Among 12 crystals of space group Pm-3, we look for a lattice parameter a of 5.339 Å, within 0.030 Å. Calculations with PET-OMat-S in UPET handle one candidate at a time.

For every candidate, the mean atomic mass is already known:

| candidate | mean atomic mass (u) |
|---|---|
| PtIrMo6 | 120.4 |
| Ti6ZnNi | 51.4 |
| Nb6SnPb | 110.4 |
| V6CoRh | 58.4 |
| CoIrW6 | 169.3 |
| V6PtSi | 66.1 |
| Cr6InSi | 56.9 |
| AlGaMo6 | 84.1 |
| Mn6FeCu | 56.1 |
| Lu6CdAu | 169.9 |
| Nb6AlIn | 87.4 |
| AlPtW6 | 165.6 |

Past calculations on crystals of space group Pm-3 point to a trend. A higher mean atomic mass mostly comes with a larger lattice parameter a. This guides the choice of candidates.

We start with Nb6AlIn. The calculation gives 5.274 Å. That is too low, so the next candidate should have a higher mean atomic mass. The choice is Nb6SnPb, whose mean atomic mass is 110.4 u. It gives 5.356 Å. This crystal matches 5.339 Å closely enough. The search is over.